To find a mean nearest-neighbour distance of 2.774 Å within 0.040 Å among 11 crystals that contain thallium, we calculated the candidates one at a time with MACE-MPA-0 in MACE.

The table below gives the known mean atomic mass of each candidate.

```
candidate,structure,mean atomic mass (u)
TlAs,zinc blende,140
TlAgSe2,I-4m2,118
TlGe2AsN4,I-4,60
VTl2CS,P-6m2,101
TlAg3Se2,C2/m,114
GaTlSe2,I222,108
Tl3ICl2,P-6m2,135
TaTlO4,Cmc2_1,75
Tl3AsS3,R3m,112
LaZnTl,P6_3/mmc,136
MgTl2N2,R-3m,92
```

For crystals that contain thallium, earlier results point to a rule: a higher mean atomic mass usually means a larger mean nearest-neighbour distance. That guides the choice of candidates.

The search begins with VTl2CS, at 2.491 Å. That is too low, so next comes a crystal with a higher mean atomic mass: TlAgSe2, at 118 u. It gives 2.789 Å. This crystal is the one we were after, and the search ends.